We want the share of Se replaced by S at which Ga2AgAsSe2 (I-4m2) has a Young's modulus of 63.2 GPa. A deviation of up to 0.4 GPa is acceptable. The calculations use PET-OMat-S in UPET 0.3.1. Only the settings 0, 25, 50, 75 and 100 % are open to us.

The starting point is 75 %. There the value is 65.5 GPa.

We are above the target. To learn the direction, a second run is needed. At 50 % it gives 63.3 GPa.

This falls within the tolerance. No further runs are needed.